Searching over biaxial strain in the (10-10) plane for a target strain normal to the plane in CuScO2 (P6_3/mmc)

At which biaxial strain in the (10-10) plane does the strain normal to the plane of CuScO2 (P6_3/mmc) come to -1.70 %, within 0.20 %? I answered this with r2SCAN calculations in the unnamed code. The available settings are -2.4, -1.2, +1.2 and +2.4 %. No runs are possible between or beyond these values.

The search began at -1.2 %, with a result of 0.98 %.

The value so far is too high. Since a crystal that is stretched in a plane usually gets thinner across it, I moved to +2.4 %, which gave -1.83 %.

Since this lies within the tolerance, no further runs were needed. The search took two runs in total.